The question is at which share of Zn replaced by Cu the lattice parameter b of Zn4Te2SeS (Amm2) comes to 7.9847 Å, within 0.0200 Å. The runs use PET-OMat-S in UPET. The choice of setting is limited to 0, 6.25, 12.5 and 25 %.

The first run, at 6.25 %, gives 8.3101 Å.

The result lies above the target. A second run at 0 % is needed to find the direction. It gives 8.3495 Å.

This moved away from the target. Going the other way, to 12.5 %, gives 8.1892 Å.

A linear estimate from the last two runs gives about 28.4 %. The run is made at 25 %, the nearest setting. Result: 7.9821 Å.

This is within the tolerance. The search ends.